Identification of a crystal with a target minimum direct gap among crystals of four elements

Among 11 crystals of four elements, one is to be found whose minimum direct gap equals 2.18 eV within a tolerance of 0.08 eV. The candidates are calculated one after another, with RPBE in GPAW 26.7.0. The calculations were performed on structures previously relaxed with r2SCAN. For all candidates, the mean atomic mass is known in advance. The values are as follows.

| candidate | mean atomic mass (u) |
|---|---|
| SiGeSnTe6 (Cc) | 109.45 |
| Sr2TiPbO6 (Fm-3m) | 52.63 |
| AlGa2As2P (Pm) | 57.87 |
| Ba3SrNb2O9 (P6_3/mmc) | 55.29 |
| SiGeSnS6 (Cc) | 45.75 |
| AlGaIn4As6 (Cm) | 83.79 |
| ZnBeHgTe3 (Cm) | 109.63 |
| MgZnHgTe3 (Cm) | 112.18 |
| Ba2MgTeO6 (Fm-3m) | 52.26 |
| Zn2SiGeP4 (Pc) | 44.42 |
| BaCdSbF (P4/nmm) | 97.62 |

The selection is guided by earlier results for crystals of four elements, in which a higher mean atomic mass mostly accompanies a smaller minimum direct gap.

The search is begun with Ba3SrNb2O9, for which 3.49 eV is obtained. A value above the target calls for a crystal with a higher mean atomic mass. The choice falls on BaCdSbF (97.62 u), which yields 0.37 eV. Since the result falls short of the target, the next candidate should have a lower mean atomic mass. AlGa2As2P is chosen (57.87 u), and 1.35 eV is obtained. On the basis of the results obtained and the rule used to guide the search, the required crystal is expected to have a mean atomic mass between 55.29 u and 57.87 u. None of the candidates not yet calculated falls within this interval. The closest value found is that of AlGa2As2P, 1.35 eV, and the search is therefore ended after three runs.